Adjusting strain along [0001] under uniaxial stress to reach a set transverse strain for ZrHfNi2Sn2 (R3m)

The aim is to find the strain along [0001] under uniaxial stress at which the transverse strain of ZrHfNi2Sn2 (R3m) comes to 0.260 %, within 0.050 %, using LDA calculations in GPAW. The accessible settings are limited to -2, -1, +1 and +2 %, and no intermediate values can be run.

A first run at +1 % yields -0.268 %.

At this stage the value is too low. Given that a crystal that is stretched in one direction usually shrinks across it, -1 % is the setting to try next, and it gives 0.276 %.

This meets the target of 0.260 % within the tolerance, and no further runs are needed after two runs.

By interpolation, the setting for exactly 0.260 % is about -0.94 %.